This search seeks the pressure for which the lattice parameter a of GaAs (NiAs type) equals 3.6836 Å within 0.0100 Å. All runs are SevenNet-l3i5 calculations in SevenNet. Only the settings 0, 4, 8 and 12 GPa are available for calculation.

A first calculation at 0 GPa gives 3.7820 Å. The search has so far given a value that is too high. We used the fact that pressure usually shortens the lattice parameters to choose the next setting. That setting is 8 GPa. The result is 3.6002 Å.

From a straight line through the last two results, the target lies at about 4.3 GPa. The next run is at 4 GPa and gives 3.6802 Å. The target is met at 4 GPa, with 3.6802 Å. In total, three runs were made.

The table below lists all runs described above in the order in which they were made.

```
pressure (GPa)   a (Å)
0               3.7820
8               3.6002
4               3.6802
```